To find which of 8 crystals of space group P-6m2 has a minimum direct gap of 1.965 eV within 0.030 eV, I calculated the minimum direct gap for one candidate at a time with PBEsol+D3 in GPAW 26.7.0. The crystal structures were relaxed beforehand with r2SCAN+D3(BJ), not with the method used for these values. For each candidate the mean atomic mass is already available:

| candidate | mean atomic mass (u) |
|---|---|
| InSe | 96.90 |
| ZnSnTeSe | 97.67 |
| Ga2TeSe | 86.50 |
| GaSe | 74.35 |
| InTe | 121.21 |
| Al2TeSe | 65.13 |
| InS | 73.44 |
| AlSe | 52.98 |

A rule of thumb from earlier work on crystals of space group P-6m2: where the mean atomic mass is higher, the minimum direct gap is mostly smaller. This guides the choice here.

I started with Al2TeSe, which gives 1.075 eV.

The result is below the target, so I moved to a crystal with a lower mean atomic mass, namely AlSe (52.98 u). That gives 1.951 eV.

So this crystal is the one, found after two runs.